The task is to pick, from 12 silicon-doped crystals, a crystal whose maximum gap near the Fermi level is 3.2 eV, give or take 0.1 eV. Each candidate is calculated in turn with r2SCAN, using VASP 6.6.1.

For each candidate, the distance to the site's neighbours is already known from earlier calculations. The table that follows lists them.

```json
[
  {"candidate": "SrO", "crystal structure": "rock salt", "defect": "Si-doped, cell of 32 atoms", "mean distance to neighbours (Å)": 2.8519},
  {"candidate": "Y2PF3", "crystal structure": "Cmmm", "defect": "Si-doped, cell of 24 atoms", "mean distance to neighbours (Å)": 2.8526},
  {"candidate": "AlGa2Sb2As", "crystal structure": "Imm2", "defect": "Si-doped, cell of 30 atoms", "mean distance to neighbours (Å)": 2.4030},
  {"candidate": "Ga5As3P2", "crystal structure": "I-4m2", "defect": "Si-doped, cell of 30 atoms", "mean distance to neighbours (Å)": 2.3824},
  {"candidate": "LiZnPS4", "crystal structure": "I-4", "defect": "Si-doped, cell of 35 atoms", "mean distance to neighbours (Å)": 2.1151},
  {"candidate": "MgAlInO4", "crystal structure": "Imma", "defect": "Si-doped, cell of 28 atoms", "mean distance to neighbours (Å)": 1.8172},
  {"candidate": "AlGa2InO6", "crystal structure": "R3", "defect": "Si-doped, cell of 40 atoms", "mean distance to neighbours (Å)": 1.8542},
  {"candidate": "LiZnSb", "crystal structure": "half-Heusler", "defect": "Si-doped, cell of 24 atoms", "mean distance to neighbours (Å)": 2.5629},
  {"candidate": "In2AsP", "crystal structure": "R3m", "defect": "Si-doped, cell of 28 atoms", "mean distance to neighbours (Å)": 2.3699},
  {"candidate": "AlGaAsP", "crystal structure": "P3m1", "defect": "Si-doped, cell of 32 atoms", "mean distance to neighbours (Å)": 2.3554},
  {"candidate": "AlInP2", "crystal structure": "P-4m2", "defect": "Si-doped, cell of 32 atoms", "mean distance to neighbours (Å)": 2.3176},
  {"candidate": "AlAs", "crystal structure": "zinc blende", "defect": "Si-doped, cell of 54 atoms", "mean distance to neighbours (Å)": 2.4302}
]
```

Among silicon-doped crystals, a larger distance to the site's neighbours mostly goes together with a smaller maximum gap near the Fermi level, as earlier results show. This gives us a useful hint for choosing the next candidate.

To begin, we calculate Si-doped AlGa2Sb2As and obtain a maximum gap near the Fermi level of 0.6 eV. Too low. So the next pick has a smaller distance to the site's neighbours. Si-doped AlGa2InO6, with 1.8542 Å, gives 3.2 eV. Because this result is within the tolerance, this crystal is the one we were looking for.